Target: a volume per atom of 16.06 Å³ for Ti6AuIr (Pm-3), within 0.02 Å³. The setting varied is strain along [001] under uniaxial stress, and each run uses PET-MAD-S 1.6 in UPET 0.3.1. No settings other than -1.5, 0, +1.5 and +3 % are available for calculation.

Starting at 0 % gives 16.15 Å³. The value so far is too high. Since stretching a crystal usually gives it more volume, the next setting is −1.5 %, which gives 16.05 Å³. That meets the target of 16.06 Å³ within the tolerance, and the search stops after two runs.